The search covers 9 crystals of space group P3m1 that contain nitrogen. Sought: a minimum optical phonon frequency of 87 cm⁻¹ within 3 cm⁻¹, calculated with PBEsol in VASP 6.6.1, one candidate per run. Known bulk modulus per candidate, taken from previous calculations:

```
candidate  bulk modulus (GPa)
Y2AlInN4                129.3
InBAsN                  120.8
ScAl5N6                 188.5
Ga3P2N                   98.9
TaNb2CN2                327.6
AlIn3N4                 147.5
Al3AsPN                  94.2
HfTi2CN2                277.2
Hf2NbC2N                281.0
```

For crystals of space group P3m1 that contain nitrogen, bulk modulus and minimum optical phonon frequency have mostly risen together in earlier results: a higher bulk modulus, a higher minimum optical phonon frequency. Candidates are picked accordingly. Run 1: Al3AsPN. Result 74 cm⁻¹. A higher bulk modulus should raise the result. Candidate Y2AlInN4 (129.3 GPa) gives 66 cm⁻¹. Contrary to the expected trend, Y2AlInN4 ends up further from the target. The bulk modulus does not account for everything. Since the value is below the target, AlIn3N4 follows, with its higher bulk modulus of 147.5 GPa. It gives 66 cm⁻¹. Being below the target, this result points to a crystal with a higher bulk modulus. ScAl5N6, whose bulk modulus is 188.5 GPa, gives 86 cm⁻¹. The target was 87 cm⁻¹, and this crystal meets it. Search stopped after four runs.